The question here is which biaxial strain in the (0001) plane brings the band gap of In2AsP (P3m1) to 0.20 eV within 0.01 eV. It is answered with r2SCAN calculations in the unnamed code. At settings other than 0, +1, +2 and +3 %, no runs could be done.

A first run at 0 % results in 0.45 eV.

With the first run at the limit of the range and its value too high, only the settings on the far side were left to try. +2 % came next and gave 0.29 eV.

A linear estimate from the last two runs puts the target at about +3.1 %, so the next run is at +3 %, the nearest setting available. It gives 0.20 eV.

This is within the tolerance, so the search ended after three runs.